Tuning the band gap of HfO2 (P2_1/c) through the biaxial strain in the (001) plane

At which biaxial strain in the (001) plane does the band gap of HfO2 (P2_1/c) reach 3.93 eV, to within 0.01 eV? Calculations with PBEsol in VASP answer the question. The available runs cover 0, +1.5, +3 and +4.5 % and nothing in between.

The search opens at 0 %, where the result is 3.96 eV.

The search began at one boundary of the settings, where the value proved too high. Moving to the only side left, it tries +1.5 % and finds 3.93 eV. This lies close enough to the target to end the search.